Among 14 arsenic-doped crystals, the one with a change in volume per atom of 0.99 %, within 0.20 %, was sought. The change in volume per atom was calculated for one candidate at a time at the MACE-MPA-0+D3(BJ) level with MACE.

The distance to the site's neighbours of each candidate, as known from earlier calculations, is listed in the following table.

```
candidate   crystal structure                                                                defect  mean distance to neighbours (Å)
Mo2TeSe3                 P3m1                                            As-doped, cell of 24 atoms                           2.5475
Sn2SeS3                  P3m1                                            As-doped, cell of 36 atoms                           2.6790
ZnCdSeS                  P3m1                                            As-doped, cell of 32 atoms                           2.5025
MgS                    P6_3mc                                            As-doped, cell of 48 atoms                           2.5263
SnO2                     Pbcn                                            As-doped, cell of 24 atoms                           2.4106
WMoSeS3                  P3m1                                            As-doped, cell of 24 atoms                           2.5465
WTeSe                  P6_3mc                                            As-doped, cell of 24 atoms                           2.5456
WS2                  P6_3/mmc  As-doped, +2.4% biaxial strain in the (0001) plane, cell of 24 atoms                           2.5507
CdCu2GeSe4              I-42m                                            As-doped, cell of 32 atoms                           2.4128
ZnS                       R3m                                            As-doped, cell of 24 atoms                           2.3601
AlGa5N6                  P3m1                                            As-doped, cell of 36 atoms                           2.2859
Mg2SeS                   P3m1                                            As-doped, cell of 32 atoms                           2.5413
ZrHfSe4                 P-3m1                                            As-doped, cell of 24 atoms                           2.6302
W2SeS3                  P-3m1                                            As-doped, cell of 36 atoms                           2.5679
```

The choice of the next candidate was based on earlier results for arsenic-doped crystals, according to which a larger distance to the site's neighbours is mostly accompanied by a smaller change in volume per atom. The first candidate was As-doped ZrHfSe4, for which a change in volume per atom of -0.73 % was obtained. Since the value fell short of the target, As-doped Mo2TeSe3, with a smaller distance to the site's neighbours of 2.5475 Å, was calculated next, yielding -0.48 %. As the value was too low, As-doped ZnCdSeS was taken next because of its smaller distance to the site's neighbours of 2.5025 Å. A value of 1.24 % was obtained. A straight line through the last two results put the target at a distance to the site's neighbours of about 2.5090 Å. Of the candidates left, As-doped MgS came nearest, at 2.5263 Å, and gave 1.10 %. With this value, the crystal sought was found, and no further candidates were examined.